At which strain along [010] under uniaxial stress does the volume per atom of Si5Ge3 (Amm2) reach 21.296 Å³, within 0.010 Å³? Calculations with SevenNet-l3i5 in SevenNet 0.13.0 answer this. Calculations are available only at -2.4, -1.6, -0.8 and 0 %.

First run: −0.8 %, with 21.460 Å³.

Because stretching a crystal usually gives it more volume, a value that is too high calls for a move to −2.4 %. That setting gives 21.301 Å³. The result is within the tolerance, so the search stops here, after two runs.